Finding the pressure that gives H3C8NOF2 (P2_1/c) a chosen band gap

At what pressure does the band gap of H3C8NOF2 (P2_1/c) reach 0.829 eV, within 0.005 eV? We answer this with calculations using rVV10 in VASP 6.6.1. Only the following settings are available for runs: 0, 2, 4 and 6 GPa.

At 0 GPa, the starting point, the result is 0.908 eV.

The result at the extreme setting exceeds the target, which leaves settings on a single side. Of these, 4 GPa is the next to run, and it returns 0.831 eV. Since this is within the tolerance, the search is finished after two runs.